Which of the films that contain gallium has the wanted ionisation energy

Here the candidates are 12 films that contain gallium, and the target is an ionisation energy of 4.979 eV within 0.040 eV. We compute it with PBE in the unnamed code for one crystal at a time.

Before starting, it helps to collect what earlier calculations tell us about the mean nearest-neighbour distance of each candidate:

| candidate | crystal structure | film | mean nearest-neighbour distance (Å) |
|---|---|---|---|
| GaIn3N4(010) | Cm | 8.7 Å | 2.0374 |
| GaIn4Sb5(100) | I-4m2 | 7.0 Å | 2.8189 |
| GaInAsP(010) | Cm | 6.2 Å | 2.4607 |
| AlGa2P3(010) | Imm2 | 17.5 Å | 2.3678 |
| GaInAs2(11-20) | P3m1 | 10.5 Å | 2.5225 |
| InGaZnO4(11-20) | R3m | 6.7 Å | 1.9576 |
| Ga3InSb2As2(11-20) | P3m1 | 6.4 Å | 2.5595 |
| Al2Ga2InAs2P3(010) | Cm | 8.0 Å | 2.3999 |
| GaIn3As4(11-20) | R3m | 4.3 Å | 2.5540 |
| Al2Ga3P5(11-20) | R3m | 7.8 Å | 2.3540 |
| Ca4LiGaAs4(010) | Cm | 4.2 Å | 2.6307 |
| GaIn4Bi3As2(100) | I-4m2 | 4.6 Å | 2.7363 |

Previous results for films that contain gallium indicate that the ionisation energy is mostly lower when the mean nearest-neighbour distance is larger. That helps us choose among the candidates.

Our first candidate, AlGa2P3(010), gives 5.484 eV. The value exceeds the target, so Ca4LiGaAs4(010), with a larger mean nearest-neighbour distance of 2.6307 Å, comes next and gives 4.484 eV. The linear estimate through the last two points is a mean nearest-neighbour distance of about 2.5006 Å. We calculate GaInAs2(11-20), whose mean nearest-neighbour distance of 2.5225 Å is closest, and get 4.988 eV. That makes it the crystal we set out to find.